**Search over pressure for a given lattice parameter a of Ga4Bi2SbP (I-42m)**

The question addressed here is which pressure gives Ga4Bi2SbP (I-42m) a lattice parameter a of 5.9702 Å, to within 0.0030 Å. Runs are carried out with PBEsol in VASP. Only the settings 0, 0.5, 1, 1.5 and 2 GPa are available for these runs.

The search begins at 2 GPa, where the value is 5.9595 Å. It is known that pressure usually shortens the lattice parameters. With the present value too low, the search therefore moves to 1 GPa, which returns 5.9935 Å. Fitting a straight line to the last two results puts the target at roughly 1.69 GPa. The closest setting that can be used is 1.5 GPa, and it gives 5.9762 Å. Linear interpolation between the results for 1.5 GPa and 2 GPa reaches the target of 5.9702 Å at about 1.68 GPa, which is not an available setting. Neither neighbour lies within tolerance, and the nearer result is that of 1.5 GPa, at 5.9762 Å.